# Search among crystals that contain silicon for a specified minimum direct gap

Which of 13 crystals that contain silicon has a minimum direct gap of 3.253 eV, within 0.200 eV? The minimum direct gap is calculated with G0W0@PBE in VASP 6.6.1, one candidate at a time. All crystal structures had first been relaxed with PBEsol before the values were calculated. The candidates are listed below together with their known mean atomic mass.

\begin{tabular}{lrr}
\hline
candidate & structure & mean atomic mass (u) \\
\hline
Si5Ge3 & P-43m & 45 \\
SiC2 & P-3m1 & 17 \\
Si11Sn & P-4m2 & 36 \\
ZrSiO4 & Cmmm & 31 \\
HfSiGePbO8 & P2 & 51 \\
SiC & zinc blende & 20 \\
Si2Ge & Imm2 & 43 \\
SiGeO4 & P2\_12\_12 & 27 \\
ZrSiC2 & P6\_3mc & 36 \\
OsSi & P2\_13 & 109 \\
Si2Sn & P3m1 & 58 \\
Si3GeO8 & Cmmm & 24 \\
Si5Ge & I-4m2 & 36 \\
\hline
\end{tabular}

In earlier results for crystals that contain silicon, the mean atomic mass and the minimum direct gap mostly change in opposite directions: a higher mean atomic mass is accompanied by a smaller minimum direct gap. The choice of candidates follows this trend. For HfSiGePbO8, the first candidate, a minimum direct gap of 2.663 eV is calculated. Too low a value calls for a lower mean atomic mass, and Si2Ge, with 43 u, is calculated next, yielding 1.552 eV. Contrary to the rule of thumb, the result for Si2Ge moved away from the target. The mean atomic mass is therefore not a sufficient guide, and the search is continued. Since the result is too low, a lower mean atomic mass is required. The candidate Si3GeO8 (24 u) gives 6.632 eV. The value exceeds the target. Next, Si11Sn is chosen for its higher mean atomic mass (36 u), and 0.795 eV is obtained. A straight line through the last two results puts the target at a mean atomic mass of about 31 u. Of the remaining candidates, ZrSiO4 comes nearest (31 u) and gives 3.160 eV. This is the crystal that was sought, and the search ends after five runs.